The task is to find, among 14 crystals that contain zinc, a crystal with a density of 10.0 g/cm³, to within 0.3 g/cm³. Each candidate is calculated separately with PET-OMat-S in UPET 0.3.1. The mean atomic mass is already known for every candidate. It is listed below.

<table>
<tr><th>candidate</th><th>mean atomic mass (u)</th></tr>
<tr><td>HfZnO3 (R-3)</td><td>58.37</td></tr>
<tr><td>ZrZnAg2Se4 (I-42m)</td><td>86.03</td></tr>
<tr><td>ZnCdPt2 (P4/mmm)</td><td>141.99</td></tr>
<tr><td>MgZnCd2Se2S2 (Fmm2)</td><td>67.07</td></tr>
<tr><td>Ti2ZnSi (Pmmm)</td><td>47.30</td></tr>
<tr><td>YZnPb (Imma)</td><td>120.50</td></tr>
<tr><td>K4ZnAs2 (C222_1)</td><td>53.09</td></tr>
<tr><td>ZnPb2Se3 (Immm)</td><td>119.45</td></tr>
<tr><td>TiZn3 (Fm-3m)</td><td>61.00</td></tr>
<tr><td>Hf2ZnIN3 (P4/mmm)</td><td>84.47</td></tr>
<tr><td>ZnRh (CsCl type)</td><td>84.14</td></tr>
<tr><td>K4ZnSeC (R3m)</td><td>44.68</td></tr>
<tr><td>Zn2CdO3 (Immm)</td><td>48.53</td></tr>
<tr><td>ZnCu2SiS4 (I-4)</td><td>43.60</td></tr>
</table>

Among crystals that contain zinc, a higher mean atomic mass has mostly gone with a higher density in earlier results. This helps us decide which candidate to try.

We start the search with Zn2CdO3 and obtain 7.1 g/cm³. We are below the target, so the next crystal should have a higher mean atomic mass. ZnRh fits, with 84.14 u, and gives 10.1 g/cm³. This is within the tolerance of the target, so this crystal is the one we were looking for.